## Identification of a crystal with a specified formation energy among crystals that contain tin

Among 12 crystals that contain tin, one with a formation energy of 0.4013 eV/atom, within 0.0300 eV/atom, is sought. The formation energy is calculated for one candidate at a time at the PET-OMat-S level with UPET 0.3.1.

The following table lists the candidates together with their mean nearest-neighbour distance, taken from earlier calculations.

| candidate | mean nearest-neighbour distance (Å) |
|---|---|
| Sn5Te4Se (R-3m) | 3.1523 |
| SnBi (R-3m) | 3.4591 |
| Cd2Sn2AsP3 (C2) | 2.5747 |
| Si4SnC (Cm) | 2.1337 |
| La5Sn3 (P6_3/mcm) | 3.3131 |
| VSnS4 (Cmmm) | 2.4064 |
| Si3Ge4Sn2C (Cm) | 2.2911 |
| Si7Sn3 (I-4m2) | 2.4825 |
| GaAuSn (I4mm) | 2.9004 |
| Si5Sn2C (Cmm2) | 2.2170 |
| Ni2CuSn (Heusler) | 2.5852 |
| Mn2Pt2SnSb (R3m) | 2.6801 |

The choice of candidates is guided by earlier results for crystals that contain tin, in which those with a larger mean nearest-neighbour distance mostly show a lower formation energy. The first candidate, La5Sn3, yields a formation energy of −0.7091 eV/atom. The result lies below the target, and the next candidate is therefore Si5Sn2C, whose mean nearest-neighbour distance is smaller at 2.2170 Å. A value of 0.3303 eV/atom is obtained. Linear estimation based on the last two results indicates a mean nearest-neighbour distance of roughly 2.1421 Å. The candidate nearest to this, Si4SnC at 2.1337 Å, results in 0.4217 eV/atom. This result is within the tolerance, so this crystal was identified as the one sought.